The aim is to find, by calculation with PBE0@PBE in GPAW 26.7.0, the biaxial strain in the (001) plane for which the band gap of Al2InN3 (Cmc2_1) equals 4.29 eV within 0.02 eV. Before these calculations, all structures were relaxed with r2SCAN. Calculations are available at -2, -1, 0, +1 and +2 % and at no other settings.

We begin at 0 %, where the calculation yields 4.13 eV. Too low as it stands, the result leaves open which direction to take, so a second calculation follows at −1 %. It yields 4.24 eV. Since the value moved towards the target without getting there, −2 %, further in the same direction, is tried next and gives 4.29 eV. That is close enough to the target of 4.29 eV, so no further run is needed.